### Films that contain phosphorus: search for a crystal with the required electron affinity

This record covers a search among 16 films that contain phosphorus for an electron affinity of 4.8 eV within 0.1 eV. The electron affinity of each candidate was calculated individually, using PBE in Quantum ESPRESSO 7.5.

Earlier calculations had given the following values of band gap for the candidates.

| candidate | crystal structure | film | band gap (eV) |
|---|---|---|---|
| Ga2In3As4P(100) | Imm2 | 6.3 Å | 0.393 |
| Al4AsP3(11-20) | R3m | 7.9 Å | 1.325 |
| Si2P2O(010) | Cmc2_1 | 9.5 Å | 1.074 |
| GaP(110) | zinc blende | 9.7 Å | 1.046 |
| CaCuP(11-20) | P6_3/mmc | 8.1 Å | 0.740 |
| AlIn4P5(11-20) | R3m | 4.1 Å | 1.942 |
| Ga2AsP(11-20) | P3m1 | 7.9 Å | 1.557 |
| In2AsP(110) | I-42d | 4.3 Å | 1.671 |
| Al2Ga2BiSbP2(11-20) | – | 8 Å, Bi at the surface | 1.069 |
| AlGa4P5(100) | – | 9 Å, Ga at the surface | 1.212 |
| CdSnP2(11-20) | R3m | 8.5 Å | 0.555 |
| AlIn4As2P3(11-20) | R3m | 6.3 Å | 0.651 |
| Ga5SbP4(100) | Imm2 | 6.0 Å | 0.448 |
| YInP2(11-20) | R-3m | 8.0 Å | 0.352 |
| Ga4As3P(11-20) | R3m | 4.0 Å | 1.620 |
| B2PN(11-20) | R3m | 7.3 Å | 0.234 |

Earlier results for films that contain phosphorus showed that those with a larger band gap mostly had a smaller electron affinity. This trend was used to choose the next candidate.

Ga4As3P(11-20) was calculated first. Its electron affinity came out at 3.7 eV. Too low. The next candidate, CdSnP2(11-20), had a smaller band gap (0.555 eV) and gave 4.6 eV. By linear estimate, the target corresponded to a band gap of about 0.318 eV. YInP2(11-20) was the closest remaining match at 0.352 eV and gave 3.9 eV. With YInP2(11-20), the value moved away from the target even though the band gap suggested otherwise. The search continued with this in mind. To bring the value up, a smaller band gap was needed. B2PN(11-20), at 0.234 eV, was calculated and returned 4.8 eV. This crystal satisfied the criterion, and the search was closed.